For CoNi4Si10 (I4/m), the biaxial strain in the (001) plane is sought at which the mean nearest-neighbour distance equals 2.342 Å, within 0.001 Å. Calculations with MACE-MPA-0, carried out in MACE 0.3.16, provide the answer. Only the settings -2, -1, 0, +1 and +2 % are accessible to calculation.

The first run, at 0 %, gives 2.330 Å. The value obtained so far is too low. Since stretching a crystal usually moves its atoms apart, the next run is made at +1 %, which gives 2.336 Å. A linear estimate from the last two results places the target near +2.0 %. The run is therefore made at +2 %, the closest setting available, and yields 2.342 Å. The result is thus close enough to the target, and the search is complete after three runs.